For Sb4N3F3 (C2/m), the question is which pressure gives a lattice parameter c of 9.3198 Å, with a tolerance of 0.0200 Å. The runs use LDA in CP2K. Calculations are available only at 0, 3, 6 and 12 GPa.

Starting at 6 GPa, the result is 9.2407 Å. The value found up to this point is too low. Pressure usually shortens the lattice parameters, so the search moves to 3 GPa, where the result is 9.3253 Å. That is close enough to the target of 9.3198 Å, and the search stops here. An interpolation between runs places exactly 9.3198 Å at about 3.20 GPa.